The question here is at which biaxial strain in the (001) plane the density of BaSrZr2O6 (P4/mmm) reaches 5.93 g/cm³, within 0.01 g/cm³. We'll answer it with PBEsol calculations in VASP 6.6.1. We can only run it at -1.5, -0.75, 0, +0.75 and +1.5 %, so those are the settings to pick from.

We start at +1.5 % and get 5.67 g/cm³.
We know that stretching a crystal usually lowers its density. With the current value too low, the sensible next step is +0.75 %, and that gives 5.73 g/cm³.
From a straight line through the last two runs, the target should be around -1.75 %. We run at -1.5 %, the nearest available setting, and get 5.93 g/cm³.
-1.5 % works, giving 5.93 g/cm³. We needed three runs to get there.